At which pressure does the mean nearest-neighbour distance of GaBN2 (R3m) come to 1.641 Å, within 0.002 Å? Calculations with r2SCAN in VASP 6.6.1 are used to answer this. No runs can be made at settings other than 0, 5, 10 and 20 GPa.

The search begins at 10 GPa, which gives 1.634 Å.

So far the result is too low. It is known that pressure usually brings the atoms closer together. This points to 0 GPa as the next setting, and it gives 1.651 Å.

A linear estimate based on the last two runs gives roughly 5.9 GPa. The next run uses 5 GPa, nearest to that, and yields 1.642 Å.

With this result the target of 1.641 Å is met within the tolerance, after three runs in total.